To find which of 14 crystals of space group Cm that contain selenium reaches a formation energy of -0.5195 eV/atom (within 0.0500 eV/atom), I ran rVV10 in the unnamed code on one candidate after another. For each candidate I already had the mean atomic mass, shown in this table.

\begin{tabular}{lr}
\hline
candidate & mean atomic mass (u) \\
\hline
ZrTi3Se4S4 & 56.6 \\
WPbSe2S2 & 102.2 \\
W3MoTeSe7 & 110.7 \\
WGeSe2S2 & 79.8 \\
Cd3Sn3Te3SeS2 & 101.6 \\
W4TeSe7 & 118.0 \\
Sb4Te5Se & 120.4 \\
Bi3SbTe2Se4 & 132.0 \\
Sn4Se7S & 88.3 \\
Zr3HfSe12 & 87.5 \\
Ge2Sb4Te7Se & 114.6 \\
WSnSe2S2 & 87.4 \\
HfVPd3Se10 & 89.2 \\
Zr2Hf3SeS9 & 72.4 \\
\hline
\end{tabular}

Among crystals of space group Cm that contain selenium, a higher mean atomic mass has mostly gone with a higher formation energy in earlier results. I relied on that when picking candidates.

1. First I calculated Bi3SbTe2Se4 and got -0.3035 eV/atom.
2. With the value too high, the next candidate is W4TeSe7, with a lower mean atomic mass (118.0 u). It yields -0.3896 eV/atom.
3. A straight line through the last two results puts the target at a mean atomic mass of about 96.9 u. Of the candidates left, Cd3Sn3Te3SeS2 comes nearest with 101.6 u, and it gives -0.4007 eV/atom.
4. This is too high, so a crystal with a lower mean atomic mass is next: HfVPd3Se10, with 89.2 u. It gives -0.4846 eV/atom.

So this is the crystal I was looking for.